### Screening of crystals that contain potassium by formation energy

The task is to find which of 10 crystals that contain potassium has a formation energy of -2.36 eV/atom, within 0.08 eV/atom. The formation energy is calculated for one candidate at a time with PBE in VASP 6.6.1.

The table below lists the volume per atom of the candidates, taken from previous calculations.

| candidate | volume per atom (Å³) |
|---|---|
| K3IBr2 (P-3m1) | 40.49 |
| Cs2KScV2O8 (P3m1) | 17.91 |
| K2MgZrO4 (F-43m) | 22.40 |
| KLiTa2O6 (Cmmm) | 12.71 |
| K2ZrMoO6 (P4/mmm) | 13.60 |
| KLaAl2Ge2 (Pmm2) | 25.53 |
| K2OsBrCl5 (I4mm) | 28.48 |
| RbKAl2Ge2O8 (P3) | 16.32 |
| K2GeO3 (C2/c) | 19.99 |
| K2Au2GeSe4 (Fddd) | 29.77 |

Among crystals that contain potassium, a larger volume per atom has in earlier results mostly gone with a higher formation energy, and the selection is made accordingly.

For K2Au2GeSe4, the first candidate, the calculation gave -0.64 eV/atom. The result exceeds the target. The next candidate is therefore KLiTa2O6, whose volume per atom is smaller at 12.71 Å³. Its result was -2.63 eV/atom. Drawing a straight line through the previous two results pointed to a volume per atom of about 15.02 Å³. Among those left, RbKAl2Ge2O8 (16.32 Å³) was closest. Its result was -2.27 eV/atom. The straight line through the two latest results met the target at a volume per atom of about 15.42 Å³, and K2ZrMoO6, at 13.60 Å³, was the nearest candidate left. It gave -2.36 eV/atom. This identifies the crystal in question, and no further candidates were examined.